This entry looks for a density of states near the Fermi level of 1.4 states/eV per atom, to within 0.1 states/eV per atom, among 10 crystals of space group Imm2 that contain ruthenium, calculating one candidate at a time with r2SCAN in GPAW. Known mean atomic mass for all candidates:

| candidate | mean atomic mass (u) |
|---|---|
| BaSrRu2O6 | 52.3 |
| SrCaRu2O6 | 42.6 |
| PtRu3 | 124.6 |
| KRu2BiO6 | 54.6 |
| KLaRu2O6 | 47.6 |
| NiCuRu | 74.4 |
| TaNbCo2Ru2 | 99.0 |
| TiTaCo2Ru2 | 91.5 |
| Sr2RuS2O2 | 53.2 |
| CoNiRuSi6 | 43.0 |

Among crystals of space group Imm2 that contain ruthenium, a higher mean atomic mass has mostly gone with a higher density of states near the Fermi level in earlier results, so the choice is made with that in mind. First candidate: SrCaRu2O6, with a density of states near the Fermi level of 0.3 states/eV per atom. Since this falls short, a candidate with a higher mean atomic mass is chosen: TaNbCo2Ru2 (99.0 u), which returns 1.3 states/eV per atom. That matches the target within tolerance, and the search ends with this crystal.